**Target minimum direct gap search in crystals of space group I-4m2**

This search goes through 12 crystals of space group I-4m2, calculating the minimum direct gap of each in turn with PBE in CP2K, until one reaches 2.09 eV within 0.09 eV.

From earlier calculations, each candidate has a known volume per atom:

```
candidate	volume per atom (Å³)
YNbO4	15.08
HfGeO4	12.65
ZrTiGe2O8	11.54
AlGa2As2P	22.83
ScAl2N3	11.90
KNaPdH4	16.74
Li2ScInO4	11.04
Si4GeC5	10.83
GaIn2P3	24.67
LaTi2TaO8	13.38
Sc2AlGa2N5	12.73
Ga2BAs3	20.31
```

For crystals of space group I-4m2, a larger volume per atom has mostly gone with a smaller minimum direct gap in earlier results. The choice is guided by that.

With ScAl2N3 as the starting point, the result is 2.45 eV.

Above target, so the search moves to a larger volume per atom: LaTi2TaO8 at 13.38 Å³ gives 2.58 eV.

Contrary to the rule of thumb, LaTi2TaO8 takes the result away from the target, showing that volume per atom is not the whole story. Searching continues. With the value too high, KNaPdH4 is tried next for its larger volume per atom of 16.74 Å³. Result: 2.16 eV.

With a result matching 2.09 eV, this crystal is the one looked for. It took three runs.